### Search among point defects in crystals that contain arsenic for a given maximum gap near the Fermi level

Among 9 point defects in crystals that contain arsenic, one with a maximum gap near the Fermi level of 1.1 eV, within 0.1 eV, is sought. Each candidate gets its own PBE+D3(BJ) calculation in GPAW 26.7.0.

Distance to the site's neighbours of each candidate, from earlier calculations:

```
candidate  crystal structure                                                              defect  mean distance to neighbours (Å)
SbAsF6                    Pm                                          Ge-doped, cell of 32 atoms                            1.811
AlAsSe2S2                P-4                                          Ge-doped, cell of 24 atoms                            2.321
As4P3Cl3                  Pc                                          Sb-doped, cell of 40 atoms                            2.658
Al2AsP                 P-4m2                                           S-doped, cell of 32 atoms                            2.429
AlInAsP                 Pmm2                                                               25% S                            2.541
As2Se3                  C2/m                                           S-doped, cell of 30 atoms                            2.507
Al3Sb2As                P3m1                                                              25% Si                            2.488
TiAsCl                  P3m1  Sc-doped, −1% biaxial strain in the (0001) plane, cell of 27 atoms                            2.582
As2S3                   C2/m                                          Si-doped, cell of 30 atoms                            2.337
```

For point defects in crystals that contain arsenic, earlier calculations found a smaller maximum gap near the Fermi level mostly where the distance to the site's neighbours is larger. The next candidate is picked on that basis. The search begins with Si-doped As2S3, whose maximum gap near the Fermi level is 0.8 eV. That is below the target, so the next candidate should have a smaller distance to the site's neighbours: Ge-doped AlAsSe2S2, whose distance to the site's neighbours is 2.321 Å. It gives 1.1 eV. This is the crystal sought, and the search ends.